Searching among crystals of space group Pmc2_1 for a chosen minimum direct gap

The search here runs through 15 crystals of space group Pmc2_1, looking for a minimum direct gap of 0.70 eV within 0.10 eV. Each candidate is calculated in turn with PBEsol, using Quantum ESPRESSO.

As a starting point, here is the formation energy of each candidate from earlier calculations.

| candidate | formation energy (eV/atom) |
|---|---|
| NbGaO4 | −2.19 |
| B2PN | −0.46 |
| GaBPN | −0.37 |
| MgZnO2 | −2.08 |
| HfWO5 | −2.51 |
| LiHSe | −0.64 |
| CaF2 | −3.78 |
| AlInP2 | −0.39 |
| TiSiO4 | −2.94 |
| InAlN2 | −0.74 |
| LiTeH | −0.39 |
| TaSbO5 | −2.05 |
| ZrSiO4 | −2.93 |
| Ga2PN | −0.34 |
| Al2PN | −0.86 |

Previous results offer a hint for crystals of space group Pmc2_1: where the formation energy is higher, the minimum direct gap is mostly smaller.

Starting with MgZnO2, the calculation gives 2.05 eV. Too high, then. Next is Al2PN, whose formation energy of −0.86 eV/atom is higher, and it yields 0.63 eV. This is the crystal the search was looking for, found after two runs.